This section searches 11 crystals that contain ruthenium for a density of 10.29 g/cm³, with a tolerance of 0.30 g/cm³. The density is calculated for each candidate in turn, with PBEsol in VASP.

Already available for all candidates is the mean atomic mass, listed here:

```
candidate,structure,mean atomic mass (u)
Ru2SiGe,P4/mmm,75.71
Al6CoPtRu4,P4/mmm,68.35
RhRu3,Cu3Au type,101.53
Co3RuSi8,Pm-3m,41.88
Al4NiPt2Ru,Pmmm,82.23
PtRuRe2Si2,Pmn2_1,120.79
HfTiRu2O8,P2/m,46.37
Sc4Cu3Ru,Im-3m,58.94
CoRhRu2,Pmm2,91.00
IrRu,P4/mmm,146.64
Sr2NbRuO6,P4/mmm,46.52
```

Among crystals that contain ruthenium, a higher mean atomic mass has mostly gone with a higher density in earlier results, and the search uses this as a guide. Starting with Sr2NbRuO6, the density comes out at 6.21 g/cm³. To bring the value up, a crystal with a higher mean atomic mass is chosen: Al4NiPt2Ru, at 82.23 u. It gives 10.24 g/cm³. With this result the target is met, and the search among the crystals is complete.